### A prescribed strain normal to the plane for HfTiS4 (P-3m1) and the biaxial strain in the (0001) plane required to reach it

The biaxial strain in the (0001) plane at which the strain normal to the plane of HfTiS4 (P-3m1) attains 0.89 %, to within 0.09 %, is to be determined. For this purpose, calculations are carried out with optB88-vdW using VASP. The settings open to calculation are restricted to -2, -1, +1 and +2 %.

The first run, at +2 %, gives -0.97 %. The value obtained so far is too low. Since a crystal that is stretched in a plane usually gets thinner across it, the next run is made at +1 %, which gives -0.47 %. If the last two runs are joined by a straight line, the target is reached at about -1.7 %. The nearest setting that can be used is -2 %, where the value is 0.92 %. This value lies within the tolerance of the target, so the search is concluded after three runs.

All runs described in the preceding paragraphs are collected in the following table, in the order in which they were performed.

| strain (%) | normal strain (%) |
|---|---|
| 2 | -0.97 |
| 1 | -0.47 |
| -2 | 0.92 |